We look for the biaxial strain in the (100) plane at which SnPb7Se4S4 (Cmmm) has a mean nearest-neighbour distance of 2.966 Å, within 0.001 Å, using PBEsol in VASP. Keep in mind that runs can be done only at -1.5, -1, -0.5 and 0 %.

The first run, at 0 %, gives 2.971 Å.

The current result is too high. We know that stretching a crystal usually moves its atoms apart, so we move to −0.5 %, and the value there is 2.967 Å.

The result lies within the tolerance, and the search is done after two runs.